# AlN (wurtzite): finding the share of Al replaced by Ga that gives a chosen mean nearest-neighbour distance

At which share of Al replaced by Ga does the mean nearest-neighbour distance of AlN (wurtzite) come to 1.918 Å, within 0.003 Å? I answered this with PET-OMat-S calculations in UPET. The settings are limited to 0, 25, 50, 87.5 and 100 %, so any run has to use one of them.

The search began at 100 %, with a result of 1.967 Å. Starting from the extreme setting gave a result above the target, so there was only one direction left to go. I moved to 87.5 %, and the result was 1.945 Å.

The value moved the right way, not far enough. At 50 %, further on, I got 1.917 Å. Since this lies within the tolerance, no further runs were needed. The search took three runs in total. Interpolating between the runs, I estimate that exactly 1.918 Å would be reached at about 51.3 %.